# Working out the share of N replaced by C needed for a given mean nearest-neighbour distance in HfN (rock salt)

We used SevenNet with SevenNet-0 to work out which share of N replaced by C gave HfN (rock salt) a mean nearest-neighbour distance of 2.312 Å, allowing 0.003 Å either way. Only the settings 0, 25, 50, 75 and 100 % are admissible for the calculations.

Our first try was at 25 %, which came out at 2.282 Å.

That was too low, and from one run we could not tell which way to move, so we ran a second one at 75 %. It gave 2.311 Å.

That fell inside the tolerance, and we were done after two runs.